The question is simple: for which pressure does the mean nearest-neighbour distance of RbI (rock salt) come to 3.521 Å, within a margin of 0.010 Å? Calculations with PBEsol in Quantum ESPRESSO supply the answer. The choice is limited, as the calculations can be carried out only at 0, 1.5, 3 and 4.5 GPa.

We begin at 3 GPa, which yields 3.441 Å. Because pressure usually brings the atoms closer together, a value that is too low points towards 1.5 GPa. Running that setting yields 3.522 Å.

That lies within the tolerance, and no further runs are needed. Between the runs, an interpolation puts exactly 3.521 Å at about 1.52 GPa.